The question is at which biaxial strain in the (010) plane the maximum zone-centre phonon frequency without LO shift of BN (Fmm2) reaches 1401 cm⁻¹, within 10 cm⁻¹. We answer it with GFN1-xTB calculations in tblite. The set of possible runs is limited to -3.6, -2.4, -1.2 and 0 %.

Starting at 0 %, the result is 1255 cm⁻¹.

So the opening run was at the edge of the range, and it gave too low a value. There is no room to go further out, which means every remaining candidate is on one side. We take −2.4 % next and get 1406 cm⁻¹.

This result is within the tolerance, which ends the search.

Interpolating between the runs, we'd hit exactly 1401 cm⁻¹ at about −2.32 %.